Using r2SCAN+D3(BJ) in the unnamed plane-wave code, we calculate the minimum direct gap of one candidate after another from 10 crystals that contain oxygen until one comes within 0.100 eV of 2.705 eV.

The table below lists the formation energy of each candidate, taken from earlier calculations.

\begin{tabular}{lrr}
\hline
candidate & structure & formation energy (eV/atom) \\
\hline
HfO2 & Pca2\_1 & -3.82 \\
Zn5CdTe5O & P3m1 & -0.50 \\
TiO2 & I4\_1/amd & -3.34 \\
TeH5C9ClO & P-1 & -0.10 \\
NaNbO3 & R-3 & -2.76 \\
La2MgSiO6 & R-3 & -3.51 \\
ScGaCu2O4 & P-3m1 & -2.03 \\
LuBiS2O & P4/nmm & -1.94 \\
SrO2 & Cmcm & -2.08 \\
Sc4Se2SO3 & C2 & -2.69 \\
\hline
\end{tabular}

Within crystals that contain oxygen, earlier calculations suggest that a higher formation energy usually comes with a smaller minimum direct gap. That tendency guides which candidate is tried next. For the first candidate, Zn5CdTe5O, the minimum direct gap comes out at 0.284 eV. As the result lies below the target, the next choice is SrO2, with a lower formation energy of -2.08 eV/atom. It gives 3.374 eV. Assuming a straight line through the last two results gives an estimated formation energy of -1.74 eV/atom. Of the candidates still open, LuBiS2O, with -1.94 eV/atom, is closest. It gives 1.007 eV. That is too low, so the next candidate is a crystal with a lower formation energy: ScGaCu2O4, whose formation energy is -2.03 eV/atom. It gives 2.123 eV. At this point the search stops. To fit, a crystal would need a formation energy somewhere between -2.08 eV/atom and -2.03 eV/atom, as the rule behind the search and the values obtained so far suggest. None of the untried candidates has a formation energy in that interval. The nearest value was 2.123 eV, for ScGaCu2O4.